At which strain along [111] under uniaxial stress does the volume per atom of BAs (zinc blende) attain 13.73 Å³, within a tolerance of 0.03 Å³? This question is addressed by SCAN calculations in VASP. Runs could be performed exclusively at 0, +1.5, +3 and +4.5 %, and no intermediate settings were considered.

At +4.5 %, the first result is 14.15 Å³.

The value obtained so far is too high. Since stretching a crystal usually gives it more volume, the next run used +3 %, which gave 13.97 Å³.

The straight line through the preceding two runs meets the target at roughly +1.0 %. At the nearest available setting, +1.5 %, the result is 13.80 Å³.

Moving further in the same direction, a run at 0 % is performed, giving 13.64 Å³.

No available setting meets the target of 13.73 Å³ within the tolerance. The adjacent settings 0 % and +1.5 % bracket it, and the nearer result is that of +1.5 %, namely 13.80 Å³. A straight line between the two results would reach the target near +0.8 %.